This search covers 16 crystals of space group R3m and looks for a maximum zone-centre phonon frequency without LO shift of 629.9 cm⁻¹ within 20.0 cm⁻¹, using LDA as implemented in CP2K for one candidate after another.

The table below lists the bulk modulus of each candidate, taken from earlier calculations.

| candidate | bulk modulus (GPa) |
|---|---|
| Cd2TeSe | 49.62 |
| Al4Sb3As | 59.59 |
| ScZnInO4 | 169.35 |
| ZnCdSeS | 67.53 |
| AlGa2InSb4 | 51.54 |
| AlInAs2 | 66.02 |
| GaTlGe2Te2 | 33.49 |
| HgZnTe2 | 49.75 |
| AlBAs2 | 93.06 |
| In2SeS | 32.03 |
| Zn3Cd2Se2S3 | 69.80 |
| GeBi2Te2S2 | 45.95 |
| AgBiSbI | 40.85 |
| AlGaSbAs | 64.13 |
| Al2TeSe | 28.76 |
| MgZnTe2 | 44.84 |

Earlier results tell us that for crystals of space group R3m, the maximum zone-centre phonon frequency without LO shift is mostly higher when the bulk modulus is higher. That guides the choice here.

For HgZnTe2, the first candidate, the maximum zone-centre phonon frequency without LO shift is 182.1 cm⁻¹. To bring the value up we choose a higher bulk modulus: ScZnInO4 has 169.35 GPa and gives 642.9 cm⁻¹. That meets the target of 629.9 cm⁻¹ within the tolerance, and the search stops here.